We search 9 crystals of four elements for a density of 4.7 g/cm³, within 0.2 g/cm³. Each candidate is calculated in turn with PBEsol in VASP. For each candidate, the mean atomic mass is known in advance. The values are:

| candidate | structure | mean atomic mass (u) |
|---|---|---|
| Ti6VSiC4 | P-6m2 | 35 |
| Ti5TaAl2C4 | P3m1 | 44 |
| Ca2ScNbO6 | Pmm2 | 31 |
| GaCd2AgO4 | P2/m | 58 |
| ZnCoRuSi | F-43m | 63 |
| ZnIn2Te2Se2 | C2 | 101 |
| Ta5NbAs2P4 | Cm | 106 |
| Y2HfTiC8 | Pmmm | 42 |
| NbBiSb2O10 | Pm | 50 |

Earlier data on crystals of four elements show a trend. A higher mean atomic mass mostly comes with a higher density.

1. The first candidate is Ta5NbAs2P4. Its density comes out at 11.0 g/cm³.
2. The value is above the target, so we pick a lower mean atomic mass. Ca2ScNbO6 has 31 u and gives 4.0 g/cm³.
3. Linear estimate: a mean atomic mass of about 38 u. Nearest candidate left: Ti6VSiC4, with 35 u. Result: 4.8 g/cm³.

This is the crystal sought. The search ends after three runs.